I ran rigid-ion Morse in LAMMPS to find the biaxial strain in the (001) plane at which MgZnO2 (Pm) reaches a volume per atom of 11.822 Å³. The tolerance was 0.010 Å³. I can only run it at -2.25, -1.5, -0.75 and 0 %.

The first run, at 0 %, gives 11.847 Å³. Right now the value is too high. Since stretching a crystal usually gives it more volume, I moved to -0.75 %. The value there is 11.778 Å³. So there is no setting that works. 11.822 Å³ lies between what -0.75 % and 0 % give, and they are adjacent. Both results are outside the tolerance. Of the two, 0 % is closer at 11.847 Å³. A straight-line estimate gives about -0.27 % for the target.